Search of crystals of space group R-3 for a wanted minimum direct gap

Which of these 11 crystals of space group R-3 has a minimum direct gap of 2.02 eV, give or take 0.20 eV? One candidate at a time, HSE06 calculations in the unnamed plane-wave code answer that.

The table below lists the formation energy of each candidate, as known from earlier calculations.

| candidate | formation energy (eV/atom) |
|---|---|
| Sr2ScBiO6 | −2.48 |
| Y2CdSiO6 | −2.84 |
| SnPb3O6 | −1.08 |
| MgGeO3 | −2.20 |
| CaPbO3 | −1.75 |
| ZnGeS3 | −0.41 |
| CaGeO3 | −2.30 |
| MgTiF6 | −3.67 |
| InAsF6 | −2.19 |
| MgZrF6 | −3.88 |
| Lu2CdSiO6 | −2.80 |

The choice is guided by a trend seen in earlier results for crystals of space group R-3: a higher formation energy mostly goes with a smaller minimum direct gap.

1. For Sr2ScBiO6, the first candidate, the calculation gives 3.97 eV.
2. Too high. Moving to a higher formation energy, the next candidate is CaPbO3 at −1.75 eV/atom, giving 3.18 eV.
3. From a linear estimate, the target should be near a formation energy of −0.68 eV/atom. Among the remaining crystals, ZnGeS3 (−0.41 eV/atom) is closest and gives 2.06 eV.

Close enough: this is the crystal that was wanted.